A worked search: change in volume per atom across point defects in crystals that contain zirconium

We have 13 point defects in crystals that contain zirconium and want one whose change in volume per atom is 0.99 %, give or take 0.10 %. The change in volume per atom is calculated with VASP at the PBE+D3(BJ) level, one crystal at a time.

The table below lists the distance to the site's neighbours of each candidate, taken from earlier calculations.

| candidate | crystal structure | defect | mean distance to neighbours (Å) |
|---|---|---|---|
| ZrTiS4 | P-3m1 | V-doped, cell of 24 atoms | 2.40 |
| ZrWSe2S2 | P3m1 | 12.5% Cl | 2.62 |
| ZrTiTe4 | P2/m | Hf-doped, cell of 24 atoms | 2.86 |
| ZrPtSe4 | P-3m1 | Sb-doped, cell of 24 atoms | 2.69 |
| Zr2Pt3Se7S3 | P3m1 | 4.76% As | 2.49 |
| ZrHfSnSe6 | P3m1 | As-doped, cell of 36 atoms | 2.66 |
| ZrTiSe4 | P2/m | La-doped, +2.4% biaxial strain in the (100) plane, cell of 24 atoms | 2.89 |
| ZrHf3Se8 | P-3m1 | 4.17% I | 2.98 |
| ZrHf2Se2S4 | C2/m | 25% As | 2.68 |
| ZrHfS4 | C2/m | Bi-doped, cell of 36 atoms | 2.75 |
| ZrSe2 | CdI2 type | P-doped, cell of 27 atoms | 2.55 |
| ZrHfSe3S | P3m1 | Bi-doped, cell of 24 atoms | 3.03 |
| Zr2TiSe3S3 | P3m1 | Sc-doped, cell of 36 atoms | 2.60 |

Among point defects in crystals that contain zirconium, a larger distance to the site's neighbours has mostly gone with a larger change in volume per atom in earlier results, and this helps us decide what to try next.

We start with V-doped ZrTiS4, whose change in volume per atom comes out as -1.39 %. Too low. Following the rule of thumb, we move to a larger distance to the site's neighbours and try Bi-doped ZrHfS4 (2.75 Å), which gives 0.94 %. That is within the tolerance. Bi-doped ZrHfS4 has the required value, 0.94 %, found in two runs.